Search over biaxial strain in the (0001) plane for a chosen effective hole mass in WMoTe2Se2 (P3m1)

Search over the biaxial strain in the (0001) plane for WMoTe2Se2 (P3m1), target effective hole mass 1.015 mₑ, tolerance 0.040 mₑ. Method MS2, program GPAW. All structures had been relaxed with rev-vdW-DF2 prior to the calculations. Only the following settings are open for runs: -2, -1, 0, +1 and +2 %.

First run at -2 %: 1.647 mₑ.

The starting setting was the end of the available range, and its value was too high. The search can move in one direction only. Next: -1 %, giving 1.337 mₑ.

A straight line through the last two runs reaches the target at about 0.0 %. Nearest available setting 0 %: 1.145 mₑ.

From a linear estimate through the last two points, the target lies at about +0.7 %. The nearest setting available is +1 %, which gives 1.011 mₑ.

The target was 1.015 mₑ, and this result is within tolerance. Done.